**The biaxial strain in the (0001) plane at which SrCeO3 (P3m1) reaches a set density**

Runs with SevenNet-0 in SevenNet are used to find the biaxial strain in the (0001) plane at which SrCeO3 (P3m1) reaches a density of 5.94 g/cm³. A deviation of up to 0.02 g/cm³ is accepted. Calculations are available only at -4.5, -3, -1.5 and 0 %.

Run 1 is at -3 % and gives 6.00 g/cm³. A result that is too high calls for a change of setting. The change is chosen because stretching a crystal usually lowers its density. -1.5 % is taken next. It yields 5.90 g/cm³. The search ends without a match. The results for the adjacent settings -3 % and -1.5 % bracket the target of 5.94 g/cm³. Both miss the tolerance. The nearer result is 5.90 g/cm³, from -1.5 %. A straight line between them crosses the target at about -2.1 %.